# Biaxial strain in the (110) plane required for a target volume per atom in SiGe (zinc blende)

At which biaxial strain in the (110) plane does the volume per atom of SiGe (zinc blende) come to 20.905 Å³, within 0.050 Å³? Calculations with PET-MAD-S 1.6 in UPET are used to answer this. Only the following settings can be computed: -1.6, -0.8, 0, +0.8 and +1.6 %.

A first run at 0 % yields 21.408 Å³. The last result is too high. Given that stretching a crystal usually gives it more volume, the search moves to -1.6 %. This setting yields 20.931 Å³. This run is within the tolerance. No further settings are tried.